Using PBE+D3(BJ) in VASP, we will calculate the volume per atom of 14 crystals that contain yttrium one by one until we find one at 30.4 Å³, allowing a deviation of 0.7 Å³. Before starting, here is the mean atomic mass of each candidate, which is already known.

| candidate | mean atomic mass (u) |
|---|---|
| YTe3 (Cmcm) | 117.9 |
| KYTiTaO6 (P4mm) | 45.3 |
| YBiTeO2 (I4mm) | 91.5 |
| YAlO3 (P3m1) | 32.8 |
| Y2Te2S (R-3m) | 93.0 |
| YF3 (Immm) | 36.5 |
| Y2Bi2Te3Se3 (Cm) | 121.5 |
| NaYI2F2 (R3m) | 67.3 |
| YInSe2S (R3m) | 78.7 |
| LaYI2O2 (Imma) | 85.6 |
| YTaS6 (Pm) | 57.8 |
| YTaSe3S3 (Pm) | 75.4 |
| YSb3Te6 (R3m) | 122.0 |
| CaYH2N (P-6m2) | 29.0 |

Here a trend helps: among crystals that contain yttrium, a higher mean atomic mass mostly goes with a larger volume per atom, according to earlier results. This guides which candidate to try next.

As a first try, CaYH2N gives 20.9 Å³.

Because the result is too low, we choose YTaSe3S3, whose mean atomic mass of 75.4 u is higher. Its result is 21.2 Å³.

That falls short, so the next candidate is YSb3Te6, with a higher mean atomic mass of 122.0 u. Its result is 31.8 Å³.

Next, we draw a straight line through the last two results. It meets the target near a mean atomic mass of 115.8 u, so we take YTe3, the closest remaining candidate at 117.9 u, and get 29.0 Å³.

This is too low, so a crystal with a higher mean atomic mass is taken next: Y2Bi2Te3Se3, with 121.5 u. It gives 30.4 Å³.

This is the crystal we were looking for, so the search is finished.